**The formation energy across crystals of space group Pmm2 that contain bromine and the search for a desired value**

The question is which of 9 crystals of space group Pmm2 that contain bromine has a formation energy of -0.942 eV/atom, to within 0.030 eV/atom. The formation energy is calculated for one candidate at a time with MACE 0.3.16 at the MACE-MPA-0+D3(BJ) level.

The mean atomic mass is already known for every candidate and is listed in the following table.

```
candidate	mean atomic mass (u)
ScNbBr2N2	54
MgCdI2Br2	92
Ti2BrN2Cl	40
SrHgPBr	100
CdHg3Br8	113
CdHg3I3Br5	125
CdHg3I5Br3	132
CdHg3I2Br6	121
MgZnI2Br2	84
```

Among crystals of space group Pmm2 that contain bromine, a higher mean atomic mass has generally gone together with a higher formation energy in earlier results. The search makes use of this.

Starting with CdHg3I5Br3, one obtains a formation energy of -0.716 eV/atom. The value lies above the target, and CdHg3Br8, whose mean atomic mass of 113 u is lower, is tried next. The result is -0.796 eV/atom. The two most recent results, taken as lying on a straight line, indicate a mean atomic mass of approximately 78 u. MgZnI2Br2, with 84 u, is closest to this and yields -1.240 eV/atom. A straight line through the last two results puts the target at a mean atomic mass of about 103 u. Of the remaining candidates, SrHgPBr comes nearest (100 u), and it gives -0.958 eV/atom. This is the crystal that was looked for, and no further candidates need be examined.